# Finding the biaxial strain in the (001) plane that gives AlNiCu2 (P2/m) a chosen Fermi velocity

This section describes a search: at which biaxial strain in the (001) plane does the Fermi velocity of AlNiCu2 (P2/m) come to 5.450 ×10⁵ m/s, within 0.010 ×10⁵ m/s? The calculations were done with LDA, using FLEUR. The crystal structures had been relaxed with PBE before these calculations. The choice is limited to -1, -0.5, 0, +0.5 and +1 %. Runs at other settings are not possible.

A first run at +1 % yields 5.299 ×10⁵ m/s. Since the first run, at the very edge of the range, fell short of the target, the search could only move one way. The run at +0.5 % followed and returned 5.349 ×10⁵ m/s. Following a straight line through the last two runs leads to roughly -0.51 %. The closest available setting, -0.5 %, yields 5.455 ×10⁵ m/s. With this result inside the tolerance, the search is complete. It took three runs in total.